**Mn3Al3Ir2 (P-6m2): maximum atomic spin moment against strain along [0001] under uniaxial stress**

This run series determines the strain along [0001] under uniaxial stress at which the maximum atomic spin moment of Mn3Al3Ir2 (P-6m2) reaches 3.157 μB, within 0.010 μB. Each run is a PBE calculation in GPAW. Calculations are restricted to the settings -2, -1, 0, +1 and +2 %.

Run one uses 0 %. It yields 3.197 μB. This value is too high. A single run does not show which direction lowers it. A second run is therefore made at +2 %. It gives 3.349 μB. The direction was wrong. A run at -2 %, on the opposite side, follows. The result is 3.129 μB. Since the target lies between the values at -2 % and 0 %, the search narrows to that range. The next setting is -1 %. It gives 3.154 μB. This meets the tolerance. The workflow ends the search.